# Setting pressure for a target mean nearest-neighbour distance in Cu2SeBr2 (Pmmm)

This entry seeks the pressure at which Cu2SeBr2 (Pmmm) has a mean nearest-neighbour distance of 2.3401 Å. A deviation of 0.0020 Å is accepted. The runs use r2SCAN+D3(BJ) in VASP 6.6.1. The permitted settings are 0, 1, 2 and 4 GPa. Runs at other settings are not possible.

A first calculation at 0 GPa yields 2.3518 Å.

The value so far is too high. It is known that pressure usually brings the atoms closer together. The next setting is chosen on the side this points to. That setting is 1 GPa. It gives 2.3405 Å. This lies within the tolerance, and the search ends.